# Finding the strain along [100] under uniaxial stress at which Ba3Ti3O8 (C2/m) reaches a chosen transverse strain

The task in this exercise is to find the strain along [100] under uniaxial stress that brings the transverse strain of Ba3Ti3O8 (C2/m) to 0.44 %, to within 0.04 %, using PBE as implemented in VASP 6.6.1. Calculations are available only at the following settings: -2, -1, +1 and +2 %.

At +1 %, the first result is -0.21 %. So far the result is too low. We know that a crystal that is stretched in one direction usually shrinks across it. Following that, the next run uses -1 % and yields 0.22 %. Drawing a straight line through the last two points gives an estimate of about -2.0 %. We run the nearest setting, -2 %, and get 0.44 %. We have reached the target of 0.44 % within the tolerance, so we stop.